### Search for the share of Te replaced by S that gives YTlTe2 (R-3m) a target lattice parameter c

At which share of Te replaced by S does YTlTe2 (R-3m) have a lattice parameter c of 8.2459 Å? A deviation of up to 0.0300 Å is accepted. The search uses PBEsol calculations run in Quantum ESPRESSO. Runs are possible only at the following settings: 0, 25, 50, 75 and 100 %.

The first setting is 50 %. It yields 8.1175 Å. This value is too low. One run does not show which way to go. A second run is therefore made at 75 %. It gives 7.9242 Å. A straight line through the last two runs reaches the target at about 33 %. The nearest available setting is 25 %. It gives 8.2535 Å. This lies within the tolerance. The search ends after three runs.